**Finding the share of Ge replaced by Si at which BaAlGe (P-6m2) has the desired volume per atom**

Runs with MACE-MPA-0 in MACE were used to locate the share of Ge replaced by Si at which the volume per atom of BaAlGe (P-6m2) equals 27.3 Å³ to within 0.1 Å³. Runs are restricted to the following settings: 0, 33.3, 66.7 and 100 %.

The first run, at 33.3 %, gives 28.1 Å³. Too high, and one result says nothing about the direction. The next run, at 0 %, gives 28.5 Å³. A linear estimate from the last two points puts the target near 100 %. The closest setting that can be run is 100 %, and it gives 27.3 Å³. That result is within the tolerance of the target, which ends the search.